Finding the strain along [110] under uniaxial stress at which Sr4As2O (I4/mmm) has a desired maximum zone-centre phonon frequency without LO shift

The aim was to find the strain along [110] under uniaxial stress at which Sr4As2O (I4/mmm) attained a maximum zone-centre phonon frequency without LO shift of 346.3 cm⁻¹ within 2.0 cm⁻¹. Calculations were performed with PBEsol in VASP. Only the settings -1.5, 0, +1.5 and +3 % were available for the calculations.

At 0 %, the initial run resulted in 357.1 cm⁻¹.
As the value lay above the target and its dependence on the setting was not yet known, a second point at +1.5 % was calculated. It gave 347.2 cm⁻¹.
With this value within the tolerance, the search ended.